One candidate at a time, LDA calculations in Quantum ESPRESSO 7.5 are used to find which of 8 crystals that contain sulfur reaches a band gap of 3.878 eV, to within 0.050 eV. Geometries: relaxed earlier with PBEsol.

The candidates are listed with their known mean atomic masses:

| candidate | structure | mean atomic mass (u) |
|---|---|---|
| CsCSN | Pbcm | 47.75 |
| YAuS2 | R-3m | 87.50 |
| Pb3TeSeS | I4mm | 143.37 |
| Ag3SbS3 | R3c | 77.36 |
| CaZn2Cd3S6 | P3m1 | 58.37 |
| HgS | P6_3mc | 116.33 |
| Cs2Pt3S4 | Fmmm | 108.81 |
| Ba3Zr2S7 | I4/mmm | 68.24 |

For crystals that contain sulfur, a higher mean atomic mass has mostly been found together with a smaller band gap in earlier results. The next candidate was selected on this basis.

The search begins with Ag3SbS3, which gives 0.385 eV. This is too low, so a crystal with a lower mean atomic mass is taken next: CsCSN, with 47.75 u. It gives 3.892 eV. The crystal sought is therefore this one. No further candidates were examined.